A formation energy of −0.62 eV/atom, within 0.02 eV/atom, is the target. The 9 candidates are crystals of space group P-6m2 that contain selenium, and each is calculated individually with PBE+D3 in CP2K 2026.2. The mean nearest-neighbour distance of each candidate is known from earlier calculations. The following table lists these values.

| candidate | mean nearest-neighbour distance (Å) |
|---|---|
| Al2SeS | 2.3909 |
| GaInSe2 | 2.5693 |
| In2SeS | 2.6095 |
| Ga2SeS | 2.4188 |
| AlGaIn2Se6 | 2.5922 |
| GaSe | 2.4694 |
| GaAuTeSe | 2.5309 |
| GaTlTeSe | 2.6653 |
| GaHgTeSe | 2.5927 |

Earlier results for crystals of space group P-6m2 that contain selenium show that those with a larger mean nearest-neighbour distance mostly have a higher formation energy. This guides the choice of candidates. The first candidate, Al2SeS, gives −0.85 eV/atom. Being below the target, this calls for a candidate with a larger mean nearest-neighbour distance. GaSe, at 2.4694 Å, gives −0.63 eV/atom. The target was −0.62 eV/atom, and this result lies within the tolerance. This crystal is therefore the one that was sought.